# Searching crystals that contain vanadium for a target mean nearest-neighbour distance

The aim was to identify which of 15 crystals that contain vanadium had a mean nearest-neighbour distance of 2.116 Å within 0.030 Å. Candidates were calculated one after the other with CHGNet 0.3.0 in the chgnet package.

The mean atomic mass, already known for every candidate, is listed in the following table.

```
candidate,mean atomic mass (u)
VMnN (I4_1md),40
ZrVN2 (P4/mmm),43
TaVO5 (P2_1/m),45
Ca2VGaO6 (P2_1/c),30
CaVO3 (cubic perovskite),28
V2CdO6 (C2/m),34
VInO4 (Cmmm),38
TiVO4 (Cmmm),27
TaVCo4 (F-43m),78
Sr2VO4 (I4/mmm),41
Hf2TiVO8 (P2),49
VGaO4 (Cmmm),31
VInAg2O5 (P4mm),51
MgVO3 (Cmcm),25
V3Ga (Pm-3n),56
```

For crystals that contain vanadium, earlier results indicated that the mean nearest-neighbour distance was mostly larger when the mean atomic mass was higher. The choice of candidates followed this trend.

1. First, 2.203 Å was obtained for ZrVN2.
2. This result was too high, so a crystal with a lower mean atomic mass was taken next: VInO4, with 38 u, gave 1.935 Å.
3. From a straight line through the two latest results, the target was expected near a mean atomic mass of 41 u. We therefore calculated Sr2VO4, with 41 u, and obtained 2.120 Å.

This crystal was accordingly the one sought, and no further candidates were examined after three runs.